Search log for Zr2N (rutile): which thickness of a film with (100) faces gives a surface energy of 2.490 J/m², with a tolerance of 0.008 J/m²? Each point is a PBEsol calculation in Quantum ESPRESSO. Only 5.4, 8.1, 10.7 and 13.4 Å are available as settings for the runs.

The search starts at 8.1 Å, which gives 2.576 J/m². Above target so far. To find out which way to go, the next run is at 13.4 Å and gives 2.637 J/m². Since the value moved the wrong way, 5.4 Å, on the other side, is tried next and gives 2.486 J/m². Close enough to 2.490 J/m². Done after three runs.